Calculations with SevenNet 0.13.0 at the SevenNet-0 level are applied to 11 crystals that contain niobium, one at a time, to find a crystal whose Debye temperature is 551 K within 10 K.

For each of the candidates, the volume per atom has already been calculated in earlier work, and these values are collected in the table below.

```
candidate    structure  volume per atom (Å³)
Sr2ZrNbO6       P4/mmm                  14.3
TaNb3Co12         Pmm2                  12.1
BaCaScNbO6          R3                  13.8
HfTiTaNbN4        P2/m                  10.8
NbCrC2            R-3m                  10.0
TiNbV2O8          Immm                  11.0
ZrHf2NbN4         P2/m                  11.7
BaSrNb2O6        Fm-3m                  14.0
Sr2HfNbO6       P4/mmm                  14.0
NbZn3       Cu3Au type                  15.4
Nb2CuRu           Cmmm                  15.9
```

The choice of candidates was guided by earlier results for crystals that contain niobium, in which a larger volume per atom is mostly accompanied by a lower Debye temperature.

The first candidate is ZrHf2NbN4, whose Debye temperature comes out as 424 K.

As the result falls short of the target, the search turns to a crystal with a smaller volume per atom, namely NbCrC2 (10.0 Å³), and obtains 557 K.

The crystal thus satisfies the requirement, and the search concluded after two runs.